Selecting a crystal with a prescribed mean nearest-neighbour distance from crystals that contain boron

To find a mean nearest-neighbour distance of 1.8975 Å within 0.0200 Å among 13 crystals that contain boron, the candidates are calculated one by one with MACE-MPA-0 in MACE.

The candidates and their known mean atomic mass are listed in the table below.

| candidate | structure | mean atomic mass (u) |
|---|---|---|
| Ga3B2SbAs3N3 | P31m | 51.6 |
| HfWB2 | Amm2 | 96.0 |
| InBSbAs | Pmm2 | 80.6 |
| VB | Cmcm | 30.9 |
| FeCoNi2B4 | Pmm2 | 34.4 |
| AlB5As2P4 | Cm | 29.6 |
| AlGa2BN4 | P3m1 | 29.2 |
| LiMgBO3 | C2/c | 15.0 |
| ReB2 | P6_3/mmc | 69.3 |
| Al2B2Sb3P | Fmm2 | 59.0 |
| NiPdB | P4/mbm | 58.6 |
| Zn4B3SbO10 | Cm | 32.0 |
| GaBAs2 | F-43m | 57.6 |

Within crystals that contain boron, earlier results link a higher mean atomic mass to a larger mean nearest-neighbour distance in most cases. The candidates are chosen accordingly.

The first candidate is AlB5As2P4, with a mean nearest-neighbour distance of 2.0165 Å. The result lies above the target. The search therefore moves to LiMgBO3, whose mean atomic mass is lower at 15.0 u, and obtains 1.6144 Å. A linear estimate from the last two results puts the target near a mean atomic mass of 25.3 u. The nearest remaining candidate is AlGa2BN4 (29.2 u), which yields 1.7878 Å. Taken together with the rule that guided the search, the results so far place the mean atomic mass of the wanted crystal between 29.2 u and 29.6 u. None of the untried candidates has a mean atomic mass in that interval, so the search ends here after three runs. The closest result was that of AlGa2BN4, at 1.7878 Å.